## Tuning the lattice parameter c of TiSi2SnO8 (P3) by means of the pressure

This workflow searches for the pressure that brings the lattice parameter c of TiSi2SnO8 (P3) to 9.420 Å (tolerance 0.002 Å). Each run is a PBEsol calculation in ABINIT. Calculations can be carried out only at 0, 1.5, 3 and 4.5 GPa, so any answer is restricted to these settings.

At 0 GPa, the initial run yields 9.424 Å. At this point the result is too high. It is known that pressure usually shortens the lattice parameters, so the search moves to 1.5 GPa, obtaining 9.414 Å. No setting meets the tolerance. The target of 9.420 Å lies between the results for the neighbouring settings 0 GPa and 1.5 GPa, but neither is close enough. The nearer is 0 GPa, at 9.424 Å. A straight line between the two results reaches the target at about 0.6 GPa.